At which strain along [001] under uniaxial stress does Ir (fcc) have a Fermi velocity of 8.127 ×10⁵ m/s, within 0.020 ×10⁵ m/s? To find out, we run r2SCAN calculations in the unnamed plane-wave code at several settings. Here the available settings are 0, +1.2, +2.4 and +3.6 %, and results exist for no others.

The first run, at 0 %, gives 8.302 ×10⁵ m/s.
We started at one end of the available settings, and the value there is too high. Only the settings on the opposite side can help, so the next run uses +2.4 % and yields 8.114 ×10⁵ m/s.
With this result inside the tolerance, the search is finished.